Goal: find the share of Zn replaced by Ga that brings the lattice parameter b of Zn4SeS3 (Pm) to 4.006 Å, give or take 0.006 Å. Method: PBE, code: VASP 6.6.1. Only 0, 6.25, 12.5 and 25 % are available as settings for a run.

At 6.25 % the result is 3.918 Å. That is too low, and a single run does not tell us which way to go, so we make a second run at 12.5 %. It gives 3.940 Å. The linear estimate from the two latest results is about 31.3 %. At 25 %, the nearest available setting, the result is 4.009 Å. This is close enough to the target of 4.006 Å, and the search stops after three runs.

Below is the full list of runs, in the same order as they were made.

```
share replaced (%)  b (Å)
6.25                3.918
12.5                3.940
25                  4.009
```